**Finding the biaxial strain in the (001) plane that gives Be2C (antifluorite) a chosen transverse speed of sound**

In this part I wanted to find out at which biaxial strain in the (001) plane the transverse speed of sound of Be2C (antifluorite) reaches 9.554 km/s, within 0.020 km/s. To answer this I ran calculations with PBEsol in Quantum ESPRESSO. I could only run the calculations at -1.6, -0.8, 0, +0.8 and +1.6 %.

At 0 %, where I began, the value came out as 9.781 km/s. The value was above the target, but with only one run I did not know in which direction to change the setting. I therefore tried -0.8 % next and got 9.882 km/s. The straight line through the two most recent points meets the target at about +1.80 %, so I chose +1.6 % as the nearest possible setting. This gave 9.565 km/s. Since this lies within the tolerance, I took it as the final result and stopped.